**The biaxial strain in the (010) plane at which YSc6N7 (C2/m) attains a chosen density**

We ask at which biaxial strain in the (010) plane the density of YSc6N7 (C2/m) reaches 4.77 g/cm³, within 0.01 g/cm³, and answer this with MACE-MPA-0+D3(BJ) calculations in MACE. Runs are available at -2, -1, 0, +1 and +2 % and at no other settings.

Beginning at +2 %, we find 4.48 g/cm³. The value so far is too low. Since stretching a crystal usually lowers its density, the next run moved to 0 %, which gave 4.63 g/cm³. Following a straight line through the two most recent runs, we expect the target around -1.9 %. At -2 %, the nearest available setting, we obtain 4.78 g/cm³. This is close enough to 4.77 g/cm³ to satisfy the tolerance, and the search stops at this point.